Determination of the strain along [001] under uniaxial stress required for a given minimum direct gap of ScAl2InN4 (I-4)

Calculations with HSE06, carried out in the unnamed plane-wave code, are used to find the strain along [001] under uniaxial stress at which ScAl2InN4 (I-4) has a minimum direct gap of 4.057 eV, to within 0.002 eV. The geometries on which these values rest were obtained by relaxation with PBEsol. At settings other than -2.4, -1.2, 0, +1.2 and +2.4 %, no runs could be done.

At 0 %, the first calculation yields 4.024 eV. This value is too low. Since a single run does not indicate in which direction to proceed, a second run is made at +2.4 %. It gives 3.949 eV. A straight line fitted through the two latest points meets the target near −1.1 %. The closest setting available, −1.2 %, yields 4.051 eV. Since the result moved toward the target without reaching it, the next run is made further on, at −2.4 %. It yields 4.060 eV. The target of 4.057 eV falls between the results for −2.4 % and −1.2 %, two adjacent settings, and outside the tolerance of both. The result for −2.4 %, 4.060 eV, is the closer. Connecting the two results by a straight line gives about −2.0 % as the point where the target is reached.